# Finding the biaxial strain in the (110) plane at which BaCaTi2O6 (P4/mmm) reaches a chosen in-plane stress

Here the aim is to adjust the biaxial strain in the (110) plane until the in-plane stress of BaCaTi2O6 (P4/mmm) comes within 1.00 GPa of 8.04 GPa. Each run is a calculation with LDA in Quantum ESPRESSO 7.5. The available settings are limited to -2.4, -1.2, +1.2 and +2.4 %, and the answer must be sought among these.

The first run, at -1.2 %, gives -5.08 GPa.

The current value is too low. From physics we expect the following: more stretching needs more tensile stress. Following this, we continue with +1.2 % and obtain 4.57 GPa.

Assuming a straight line through the two most recent points, we expect the target at about +2.1 %. The run at +2.4 %, the nearest available setting, gives 8.70 GPa.

This is within the tolerance of the target, so the search ends here after three runs.